Choosing the biaxial strain in the (111) plane for FeNi6Pt (Fm-3m) to reach a set strain normal to the plane

The question here is at which biaxial strain in the (111) plane the strain normal to the plane of FeNi6Pt (Fm-3m) reaches 0.721 %, within 0.100 %. We answer it with EAM calculations in LAMMPS 22 Jul 2025. Only the settings -2, -1, +1 and +2 % were available for the runs.

Starting at -2 %, we obtain 1.312 %.

Because a crystal that is stretched in a plane usually gets thinner across it, a result that is too high tells us which side of the range to try next. We therefore choose +1 % and obtain -0.661 %.

Drawing a straight line through the two most recent points gives roughly -1.1 % for the target. The closest setting we can use is -1 %, and it yields 0.658 %.

The result is close enough to the target of 0.721 %, and the search stops after three runs.